## Finding a crystal with a chosen longitudinal speed of sound among crystals of space group C2/m that contain copper

We look for a crystal with a longitudinal speed of sound of 5.119 km/s, give or take 0.070 km/s, among 8 crystals of space group C2/m that contain copper. Each candidate is calculated in turn with SevenNet-l3i5 in SevenNet.

The candidates and their volume per atom, as known from earlier calculations, are these:

```
candidate   volume per atom (Å³)
Y3GaCu4O8                  14.58
ScIn2Cu3O6                 13.81
Sr2CuAuO4                  15.74
AlIn3Cu4O8                 13.18
YGa3Cu4O8                  12.38
Co3Cu2                     11.03
LiCuO2                      9.78
CuAu3Sn4                   22.71
```

In crystals of space group C2/m that contain copper, as earlier results show, the longitudinal speed of sound mostly decreases as the volume per atom becomes larger. This served as our guide in the search.

First we calculate Co3Cu2 and obtain 6.169 km/s. Too high, so we move to a larger volume per atom. The candidate Y3GaCu4O8 has 14.58 Å³ and gives 5.574 km/s. The next candidate is chosen with a straight line through the last two results, which meets the target at a volume per atom of about 17.29 Å³. This is closest to Sr2CuAuO4 (15.74 Å³), which gives 4.277 km/s. The search is stopped at this point. Taken together, the results and the search rule place the volume per atom of the wanted crystal between 14.58 Å³ and 15.74 Å³, with 5.119 km/s as the aim. No untried candidate has a volume per atom inside that interval. The nearest value we obtained was 5.574 km/s, for Y3GaCu4O8.